## Worked exercise: finding the thickness of a film with (11-20) faces that gives RbSrCO3F (P-6m2) a chosen band gap

The task is to find the thickness of a film with (11-20) faces that brings the band gap of RbSrCO3F (P-6m2) to 5.129 eV, within 0.004 eV. Each run is a calculation with HSE06 in VASP 6.6.1. Before these calculations, all structures had been relaxed with r2SCAN. Only the settings 5.3, 7.9, 10.5 and 13.2 Å are available for the calculations.

The first run is at 5.3 Å. It gives 4.961 eV. A first result below the target at the outermost setting leaves only one direction open. The search therefore turns to 7.9 Å and finds 4.973 eV.

The direction is correct. The step was too small, so we try 10.5 Å. This gives 5.120 eV. The last step went the right way, but not far enough. We continue to 13.2 Å. This gives 5.131 eV. The result agrees with the target 5.129 eV within the tolerance. We stop after four runs.